Finding the crystal among crystals that contain phosphorus with the wanted density

The task is to pick out, from 9 crystals that contain phosphorus, one with a density of 3.666 g/cm³ within 0.200 g/cm³. The candidates are calculated singly with OFR2 in VASP 6.6.1.

Here is the mean atomic mass of each candidate, which we already know:

| candidate | structure | mean atomic mass (u) |
|---|---|---|
| B2PN | Pmn2_1 | 16.7 |
| BP | R-3m | 20.9 |
| MgSn2P2 | R-3m | 64.7 |
| MoP | WC type | 63.5 |
| ScCdPS | R3m | 55.1 |
| Mo3P2C | R32 | 60.3 |
| CsNa2P | Heusler | 52.5 |
| AlCdPS | R3m | 50.6 |
| RbMg4As2P | P4/mmm | 45.4 |

We lean on earlier results for crystals that contain phosphorus, in which a higher mean atomic mass mostly goes together with a higher density. We began with CsNa2P, whose density comes out at 3.310 g/cm³. The value is too low, so we went for ScCdPS, which has a higher mean atomic mass of 55.1 u. It gives 3.635 g/cm³. This crystal meets the target of 3.666 g/cm³, which completes the search.